## Searching crystals that contain thallium for a wanted mean nearest-neighbour distance

Using VASP with LDA, I went through 14 crystals that contain thallium one at a time to find one with a mean nearest-neighbour distance of 1.41 Å, within 0.05 Å.

Known mean atomic mass for all candidates:

| candidate | structure | mean atomic mass (u) |
|---|---|---|
| NaTlF4 | R-3m | 50.6 |
| Tl4C3 | R-3m | 121.9 |
| TlCuO | Pmmm | 94.6 |
| NbTlPb2O6 | Amm2 | 80.8 |
| CsTlI3 | cubic perovskite | 143.6 |
| MgTl | CsCl type | 114.3 |
| KTlH4N2 | Pm | 34.4 |
| YTl | CsCl type | 146.6 |
| KTlTeCl6 | P4/nmm | 64.9 |
| Tl5Bi3 | I4/mcm | 206.1 |
| Zn3Tl2TeN2 | P6/mmm | 95.1 |
| CsTlCl3 | Fm-3m | 88.7 |
| Mg3Hf3Tl2 | Amm2 | 127.1 |
| GaTlS2 | P-6m2 | 84.6 |

Guide for the choice: in earlier results for crystals that contain thallium, those with a higher mean atomic mass mostly also have a larger mean nearest-neighbour distance. I started with KTlTeCl6, which gives a mean nearest-neighbour distance of 2.72 Å. That's too high, so next is a crystal with a lower mean atomic mass: KTlH4N2, at 34.4 u. It gives 1.40 Å. That matches the target of 1.41 Å, and the search is done after two runs.